Calculations with PBEsol (VASP) were used to establish which share of N replaced by C brings the volume per atom of ZrHfN2 (P4/mmm) to 12.034 Å³, with a tolerance of 0.050 Å³. Runs are restricted to 0, 25, 50, 75 and 100 %.

At 0 %, the initial value is 11.562 Å³.

The first run was made at one end of the available range, and its result was too low. Only settings on one side of it therefore remain, and the next run uses 50 %, which gives 12.029 Å³.

That is close enough to 12.034 Å³, and the search concludes after two runs.